### LiNbO2 (P6_3/mmc): setting the strain normal to the plane by biaxial strain in the (0001) plane

Target: a strain normal to the plane of -0.33 % ± 0.04 % for LiNbO2 (P6_3/mmc), by adjusting the biaxial strain in the (0001) plane. Calculations: PET-MAD-S 1.6, UPET. The calculations can be run at -1.5, -0.75, +0.75 and +1.5 % and at no other settings.

At -0.75 %, the calculation gives 0.21 %. So far the result is too high. It is known that a crystal that is stretched in a plane usually gets thinner across it, so +0.75 % is the next setting to try. It gives -0.24 %.

The last step went the right way but not far enough, so the next run is at +1.5 %. It gives -0.45 %. The search ends without a match. The target of -0.33 % falls between the results of the neighbouring settings +0.75 % and +1.5 %, and both miss it by more than the tolerance. +0.75 % comes closest, at -0.24 %. Linear interpolation puts the target near +1.07 %.